# Locating a given band gap among crystals of four elements

To identify which of 13 crystals of four elements had a band gap of 1.063 eV within 0.080 eV, the candidates were calculated individually with PBE+D3 in GPAW 26.7.0. These calculations were performed on structures relaxed in advance with PBEsol.

The mean atomic mass of each candidate was already known and is listed in the following table.

| candidate | structure | mean atomic mass (u) |
|---|---|---|
| AlInAsP | I2_12_12_1 | 61.92 |
| Ca3Hg3As2P | P-62m | 100.31 |
| Al4GaInP6 | Cm | 39.86 |
| Mg2ZnCdO4 | P3m1 | 36.30 |
| SiGeSnS6 | P2 | 45.75 |
| AlGaIn2As4 | Pmm2 | 78.25 |
| Lu2GaInSe6 | P-6m2 | 100.83 |
| Al2Ga2As3P | Cm | 56.14 |
| SnGeSiC | P3m1 | 57.86 |
| AlGa2SbAs2 | P3m1 | 73.01 |
| MgZnCd2F8 | Immm | 38.87 |
| Zn3Al2Si3N8 | Pm | 27.90 |
| LaCeSb2Te2 | P4mm | 129.62 |

The choice of candidates was guided by earlier results for crystals of four elements, in which the band gap was mostly smaller where the mean atomic mass was higher.

The first candidate was Ca3Hg3As2P, whose band gap came out as 0.000 eV. To raise the result, a candidate with a lower mean atomic mass was selected, namely AlGa2SbAs2 (73.01 u). It gave 0.000 eV. As the value fell short of the target, the next candidate was Al4GaInP6, whose mean atomic mass was lower at 39.86 u. The result was 1.584 eV. By a linear estimate from the two latest results, the target corresponds to a mean atomic mass of about 50.76 u. The closest remaining candidate, SiGeSnS6 at 45.75 u, yielded 1.107 eV. The value agreed with the target of 1.063 eV, so this crystal was taken as the one sought.